## Which of the crystals that contain oxygen meets a set volume per atom

Among 8 crystals that contain oxygen, one with a volume per atom of 13.99 Å³, within 0.20 Å³, was sought. Candidates were calculated one after another with r2SCAN+SOC in the unnamed plane-wave code.

The table below gives the known mean atomic mass of every candidate.

| candidate | mean atomic mass (u) |
|---|---|
| Zn2CdO3 (Cmc2_1) | 48.53 |
| Ba2TiSnO6 (Fm-3m) | 53.72 |
| ZnO (wurtzite) | 40.69 |
| La2O3 (P-3m1) | 65.16 |
| BaTiO3 (P4mm) | 46.64 |
| CdO (wurtzite) | 64.20 |
| LaAlO3 (R-3c) | 42.78 |
| ZnCd5O6 (P31m) | 60.29 |

The search drew on earlier results for crystals that contain oxygen, in which a higher mean atomic mass mostly coincided with a larger volume per atom.

Candidate 1, La2O3, gave a volume per atom of 16.43 Å³. The result lay above the target. The next candidate, Ba2TiSnO6, had a lower mean atomic mass (53.72 u) and gave 13.40 Å³. Below target, so the search moved to a higher mean atomic mass: ZnCd5O6 (60.29 u) gave 15.42 Å³. Across three runs, the closest result was 13.40 Å³, obtained for Ba2TiSnO6. The search rule and these results indicated that the wanted crystal should have a mean atomic mass between 53.72 u and 60.29 u. None of the untried candidates fell between these values, so the search ended without a match.